Which biaxial strain in the (001) plane brings the mean nearest-neighbour distance of HfO2 (P4_2/nmc) to 2.0509 Å, give or take 0.0008 Å? Runs with PET-MAD-S 1.6+D3(BJ) in UPET 0.3.1 settle it. The available runs cover -1.5, -1, -0.5 and 0 % and nothing in between.

The first run, at 0 %, gives 2.0560 Å.

It is known that stretching a crystal usually moves its atoms apart. With the current value too high, the search moves to -1 % and obtains 2.0457 Å.

The last two results, joined by a straight line, suggest about -0.50 %. At -0.5 %, the nearest setting on offer, the value is 2.0510 Å.

With the target reached within the tolerance, no further runs are needed. In total the search took three runs.